The strain along [0001] under uniaxial stress at which Ta2CN (P-6m2) has a density of 14.43 g/cm³ (tolerance 0.02 g/cm³) is determined from a series of SCAN calculations with VASP. Calculations are available only at -1.2, 0, +1.2 and +2.4 %.

At 0 %, the calculation yields 14.66 g/cm³.

It is known that stretching a crystal usually lowers its density. As the value so far is too high, the search continued with +1.2 %. The result was 14.55 g/cm³.

By a linear estimate from the two latest runs, the target lies at about +2.5 %. The run is made at +2.4 %, the nearest possible setting, and gives 14.43 g/cm³.

This satisfies the tolerance for the target value 14.43 g/cm³, and the search ends after three runs.